## A search among crystals that contain aluminium for a crystal with a given effective hole mass

The task is to find, among 11 crystals that contain aluminium, a crystal with an effective hole mass of 0.84 mₑ to within 0.02 mₑ. Each candidate is calculated in turn with GLLB-SC in GPAW. The calculations start from structures that had already been relaxed with PBEsol. For each candidate, the band gap has already been calculated, and these values are collected in the following table.

```
candidate   structure  band gap (eV)
Al2GaSb3        I-4m2           1.29
AlBP2             R3m           1.02
AlInCdTe4         I-4           2.02
Al3BN4             Cm           6.06
AlGa2N3        Cmc2_1           4.23
ScTa2AlO8          P2           6.28
Al4Ga4AsP7       P3m1           1.98
Al4Sb3P         P-43m           1.72
GaAlN2             Cm           4.66
Al2Ga3AsP4         Cm           2.47
AlInAsP          Pmm2           2.08
```

Among crystals that contain aluminium, a larger band gap has mostly gone with a larger effective hole mass in earlier results, which helped direct the search. Starting with ScTa2AlO8, the calculated effective hole mass is 2.80 mₑ. The result is above the target, so Al2GaSb3, with a smaller band gap of 1.29 eV, is calculated next and gives 0.16 mₑ. The straight line through the last two points reaches the target at a band gap near 2.58 eV, and Al2Ga3AsP4, whose band gap of 2.47 eV is closest among those left, yields 0.30 mₑ. To raise the result, we choose a crystal with a larger band gap, AlGa2N3 at 4.23 eV, which gives 0.57 mₑ. Following a linear estimate of about 5.99 eV for the band gap, we choose Al3BN4, the closest remaining candidate at 6.06 eV, and obtain 0.83 mₑ. Since this result lies within the tolerance, the crystal is the one sought, and no further candidates were needed.